Which of 14 crystals of three elements has a volume per atom of 16.065 Å³, within 0.800 Å³? We calculate the volume per atom for one candidate at a time, with r2SCAN+D3(BJ) in VASP 6.6.1.

Each candidate comes with a known mean atomic mass, listed below.

```json
[
  {"candidate": "SnSbCl", "structure": "P3m1", "mean atomic mass (u)": 92.0},
  {"candidate": "MgAg2F12", "structure": "P-4m2", "mean atomic mass (u)": 31.2},
  {"candidate": "AlIn7Te8", "structure": "Cm", "mean atomic mass (u)": 115.7},
  {"candidate": "Si2SnC", "structure": "I-42d", "mean atomic mass (u)": 46.7},
  {"candidate": "NbW3Se8", "structure": "Pmm2", "mean atomic mass (u)": 106.3},
  {"candidate": "WMo3S12", "structure": "P4", "mean atomic mass (u)": 53.5},
  {"candidate": "B2AsN", "structure": "C2", "mean atomic mass (u)": 27.6},
  {"candidate": "B2PN", "structure": "Pmc2_1", "mean atomic mass (u)": 16.7},
  {"candidate": "Si3SnC4", "structure": "Pmm2", "mean atomic mass (u)": 31.4},
  {"candidate": "As4SeS", "structure": "Pc", "mean atomic mass (u)": 68.5},
  {"candidate": "Sn3Se5S", "structure": "P31m", "mean atomic mass (u)": 87.0},
  {"candidate": "B2SbAs", "structure": "P-4m2", "mean atomic mass (u)": 54.6},
  {"candidate": "W2MoS6", "structure": "Cm", "mean atomic mass (u)": 72.9},
  {"candidate": "ScHO2", "structure": "R-3m", "mean atomic mass (u)": 19.5}
]
```

Earlier results for crystals of three elements show that those with a higher mean atomic mass mostly have a larger volume per atom. We use this to guide the choice. Candidate one is AlIn7Te8. The calculation gives 35.458 Å³. This is too high. So we pick a crystal with a lower mean atomic mass: MgAg2F12, with 31.2 u. It gives 14.416 Å³. A straight line through the two latest results points to a mean atomic mass near 37.8 u. The remaining candidate closest to this is Si3SnC4 (31.4 u). The calculation yields 11.462 Å³. Here the guide does not hold. Si3SnC4 moves away from the target, so the mean atomic mass is not the whole story. We go on. We need a higher value, so we move to a higher mean atomic mass. WMo3S12 has 53.5 u and gives 23.627 Å³. The linear estimate gives a mean atomic mass of about 39.8 u. Of the crystals left, Si2SnC lies nearest, at 46.7 u. We get 16.764 Å³. This crystal fits the target of 16.065 Å³. We end the search here.